# Crystals of space group P-3m1 that contain platinum and their degrees of spin polarisation near the Fermi level: finding the one we needed

The question was which of 11 crystals of space group P-3m1 that contain platinum had a degree of spin polarisation near the Fermi level of 76.7 %, within 2.0 %. We calculated the degree of spin polarisation near the Fermi level one candidate at a time, with PBEsol in VASP 6.6.1. The table below gave the volume per atom for every candidate, taken from earlier calculations.

| candidate | volume per atom (Å³) |
|---|---|
| Ni5Pt | 11.4 |
| Fe5Pt | 12.3 |
| Fe2Pt | 13.0 |
| NiPt | 13.1 |
| CrPtTe2 | 20.9 |
| Ni2Pt | 12.3 |
| Co3Pt2 | 12.6 |
| VPtTe4 | 24.9 |
| Fe3Co2Pt | 11.9 |
| Fe2Co3Pt | 11.6 |
| CrPtTe4 | 24.6 |

We relied on a trend from earlier results for crystals of space group P-3m1 that contain platinum: a larger volume per atom mostly came with a lower degree of spin polarisation near the Fermi level.

First up was Fe3Co2Pt. Its degree of spin polarisation near the Fermi level was 73.3 %.

Since the result was below the target, we moved to a smaller volume per atom and took Ni5Pt (11.4 Å³), which gave 77.2 %.

That result met the target, and we were done after two runs.